# Searching among crystals of space group Cm for a prescribed effective electron mass

Calculations with GPAW, using GLLB-SC, are performed candidate by candidate in order to find which of 9 crystals of space group Cm has an effective electron mass of 0.42 mₑ, within 0.01 mₑ. The calculations start from structures that had been relaxed with PBEsol.

The table below lists the band gap of each candidate, taken from calculations carried out previously.

| candidate | band gap (eV) |
|---|---|
| Cd3PbTe2Se2 | 1.568 |
| Cd5HgTe5S | 0.975 |
| Al3BN4 | 6.058 |
| Ga2AsP | 1.669 |
| Hg3PbTe2Se2 | 0.724 |
| As2PN5 | 3.354 |
| Zn3PbTe2Se2 | 1.420 |
| HgPb5Te5S | 1.279 |
| Ga3InP4 | 2.110 |

For crystals of space group Cm, previous results indicate that the effective electron mass tends to be larger when the band gap is larger. This tendency informs which candidate is tried.

The calculation for Hg3PbTe2Se2, the first candidate, yields 0.16 mₑ.

As the result falls short of the target, the next candidate should have a larger band gap. Al3BN4, with 6.058 eV, yields 0.42 mₑ.

This is the crystal that was sought, and the search ends after two runs.